# The share of Si replaced by Al at which TiNi2PdSi4 (Pm) reaches a set lattice parameter c

The lattice parameter c of TiNi2PdSi4 (Pm) depends on the share of Si replaced by Al. The aim is a value of 6.44 Å, within 0.01 Å. The runs use PBEsol in VASP. Calculations are available only at 0, 6.25, 12.5 and 25 %.

Run 1 is at 6.25 % and gives 6.41 Å. The target is higher than this. To learn which way to go, a second run is made at 12.5 %. It yields 6.44 Å. The target of 6.44 Å is reached within the tolerance. The search ends after two runs.